We have 10 crystals of space group R-3m that contain nitrogen. We want one with an effective hole mass of 0.40 mₑ, give or take 0.01 mₑ. Each candidate is calculated in turn with PBEsol in FLEUR.

Earlier calculations give the minimum direct gap of each candidate. The table lists these values.

| candidate | minimum direct gap (eV) |
|---|---|
| YAlN2 | 2.01 |
| YGaN2 | 1.92 |
| YInN2 | 1.92 |
| MgGeN2 | 2.83 |
| Sc2InB2N5 | 1.13 |
| CdGeN2 | 0.97 |
| ZnGeN2 | 1.04 |
| ScGaN2 | 2.83 |
| YSc2InN4 | 1.51 |
| Sc2Ga2InN5 | 2.16 |

For crystals of space group R-3m that contain nitrogen, minimum direct gap and effective hole mass tend to rise together. A larger minimum direct gap mostly means a larger effective hole mass. This trend steers the search.

Starting with YAlN2, we obtain 0.45 mₑ. We are above the target. We pick a crystal with a smaller minimum direct gap. That is YSc2InN4, with 1.51 eV, and it gives 0.40 mₑ. This is the crystal we were looking for. Its result matches the target, 0.40 mₑ.